This page records a search for the strain along [001] under uniaxial stress that brings the transverse strain of FeCo2Pt (Cm) to 0.410 % (tolerance 0.040 %), using PBE as implemented in VASP 6.6.1. Results can be obtained at -1.5, -0.75, +0.75 and +1.5 %, but not at intermediate or further settings.

The value obtained at +0.75 %, the starting point, is -0.191 %. So far the value is too low. It is known that a crystal that is stretched in one direction usually shrinks across it. The search therefore continues with -0.75 %, and the result is 0.205 %.

From a linear estimate based on the last two runs, about -1.53 % is expected to give the target. The calculation is therefore run at -1.5 % and returns 0.421 %. This result is close enough to the target, within the stated tolerance, and the search ends at this point.